Which of 9 crystals of three elements has a longitudinal speed of sound of 5.897 km/s, within 0.100 km/s? Candidates are run in turn with PET-OMAD-S in UPET 0.3.1.

For each candidate, the volume per atom from earlier calculations is as follows.

| candidate | structure | volume per atom (Å³) |
|---|---|---|
| Cs2HgO2 | I4/mmm | 27.42 |
| SrSi2Sn2 | P-3m1 | 25.59 |
| Sr2TeS | P4/mmm | 31.57 |
| Si5Ge7P16 | P1 | 19.98 |
| Mg3CuAg4 | C222 | 16.60 |
| TiMoC2 | P4/mmm | 9.99 |
| YTaO4 | P2/c | 12.10 |
| Zr2HfN3 | Cmcm | 11.64 |
| HfWN2 | C2/m | 10.82 |

Earlier results for crystals of three elements show that those with a larger volume per atom mostly have a lower longitudinal speed of sound. This guides the choice of candidates.

Starting with Sr2TeS, the calculated longitudinal speed of sound is 4.270 km/s.

The value falls short of the target. Next is SrSi2Sn2, which has a smaller volume per atom (25.59 Å³). Result: 4.038 km/s.

SrSi2Sn2 deviates from the expected trend: its value moved away from the target. Volume per atom alone does not determine the outcome. Continuing. Since the result is below target, Mg3CuAg4 is chosen for its smaller volume per atom of 16.60 Å³. It gives 4.074 km/s.

Too low. Moving to a smaller volume per atom, HfWN2 (10.82 Å³) is calculated and yields 5.933 km/s.

The value agrees with 5.897 km/s within tolerance, which identifies this crystal as the one being searched for.